At which biaxial strain in the (0001) plane does the volume per atom of Ga4TeSe2S (P3m1) reach 24.726 Å³, within 0.060 Å³? Calculations with PBE+D3(BJ) in GPAW answer this. Calculations can be done at -3.6, -2.4, -1.2 and 0 % and at no other setting.

At 0 %, the first run gives 25.097 Å³. It is known that stretching a crystal usually gives it more volume. With the current value too high, the search continues at −1.2 %, which yields 24.692 Å³. With 24.692 Å³ at −1.2 %, the target of 24.726 Å³ is met after two runs.